For GaAs (zinc blende), I searched for the share of As replaced by P that gives a shear modulus of 47.0 GPa, within 0.3 GPa. The runs used PBE+D3(BJ) in SIESTA. The settings available to me are 0, 25, 50, 75 and 100 %, and nothing in between.

Starting at 100 %, I got 54.8 GPa.

My first run sat at the very end of the available settings. Its value came out too high. So the search can only move in one direction. I ran 50 % next. The result is 46.2 GPa.

The results at 50 % and 100 % bracket the target. The next run was at 75 %, in between, and gives 46.9 GPa.

That is close enough to the target of 47.0 GPa, and I stopped there.

For reference, this is the full list of runs in order.

| share replaced (%) | shear modulus (GPa) |
|---|---|
| 100 | 54.8 |
| 50 | 46.2 |
| 75 | 46.9 |